### Dependence of the volume per atom of MgCdS2 (R-3m) on the biaxial strain in the (0001) plane

The aim is to find the biaxial strain in the (0001) plane at which the volume per atom of MgCdS2 (R-3m) reaches 18.51 Å³, within 0.03 Å³. Calculations with LDA in SIESTA 5.4.2 are used to answer this. Calculations are available only at the settings -1.5, -0.75, 0, +0.75 and +1.5 %.

At 0 %, the first calculation yields 18.33 Å³. At this stage the value was too low. It is known that stretching a crystal usually gives it more volume. The search therefore turned to +1.5 %, and the result was 18.65 Å³.

From the last two runs, a linear estimate puts the target at roughly +0.84 %. At +0.75 %, the nearest setting available, the result is 18.49 Å³. That result is within the tolerance, and the search is complete after three runs.